# A target volume per atom among crystals of three elements

This search runs through 13 crystals of three elements one by one. It stops at a volume per atom of 17.71 Å³, within 0.70 Å³. All calculations use r2SCAN+rVV10 in VASP 6.6.1. For every candidate, the mean atomic mass is already known:

| candidate | structure | mean atomic mass (u) |
|---|---|---|
| TaBC2 | P6_3mc | 54 |
| SrMnO3 | cubic perovskite | 38 |
| InNiAu2 | P4/mmm | 142 |
| Ba2SO | P4/mmm | 81 |
| SrCuO2 | P4/mmm | 46 |
| InCu7O4 | P2/m | 52 |
| As4SeS | P-3m1 | 68 |
| Ta4Nb3C7 | R3m | 78 |
| SnPbTe2 | Amm2 | 145 |
| SrPbO2 | Pmc2_1 | 82 |
| Ga2SeS | P-6m2 | 63 |
| Ru4Si3Ge | R3 | 70 |
| Y2Ge2O5 | P-3m1 | 45 |

Earlier results cover crystals of three elements. In these, the volume per atom is mostly larger where the mean atomic mass is higher. The search uses this as a guide.

InCu7O4 is calculated first. It gives 13.94 Å³.

The result falls short of the target. So the search moves to a higher mean atomic mass, picking Ru4Si3Ge (70 u). The result is 13.29 Å³.

Against expectation, Ru4Si3Ge moved the result away from the target. The mean atomic mass does not explain everything. Since the value is too low, we move to a crystal with a higher mean atomic mass, namely SrPbO2 at 82 u. Its result is 17.52 Å³.

This is the crystal sought. The search ends after three runs.